At what strain along [0001] under uniaxial stress does the volume per atom of ZnPb6Se7 (R-3m) come to 26.95 Å³ within 0.01 Å³? I determined this with PBEsol calculations in the unnamed code. The available runs cover 0, +1.2, +2.4 and +3.6 % and nothing in between.

Starting at 0 %, I obtain 26.79 Å³. With the value too low, I used what is known from physics: stretching a crystal usually gives it more volume. That pointed me to +2.4 %, and the run gave 26.95 Å³. This result meets the target within the tolerance, and two runs were enough.